# Tuning the volume per atom of GaInAsP (Pmm2) by strain along [001] under uniaxial stress

This page records a search for the strain along [001] under uniaxial stress that brings the volume per atom of GaInAsP (Pmm2) to 23.18 Å³ (tolerance 0.01 Å³), using LDA as implemented in GPAW. Runs can be carried out at -3.6, -2.4, -1.2 and 0 % and at no other settings.

The first run, at -2.4 %, gives 23.27 Å³. The result up to this point is too high. Given that stretching a crystal usually gives it more volume, the setting -3.6 % is taken next, and it gives 23.19 Å³. This value meets the target within the tolerance, and the search is therefore complete.